Effect of pressure on the band gap of In6SbAs2P3 (P-4m2), with a target value in view

I search for the pressure that brings the band gap of In6SbAs2P3 (P-4m2) to 0.330 eV ± 0.020 eV, calculating with PBEsol in GPAW 26.7.0. The settings I can compute are limited to 0, 4, 6 and 8 GPa.

The first run, at 0 GPa, gives 0.000 eV.

My first run used the setting at one end of the range, and its result came out too low. That leaves only settings on one side, so I ran 4 GPa next, which gives 0.145 eV.

A linear estimate from the two latest runs gives about 9.1 GPa. The closest setting I can use is 8 GPa. It gives 0.344 eV.

It matches the target of 0.330 eV within the tolerance. Search complete.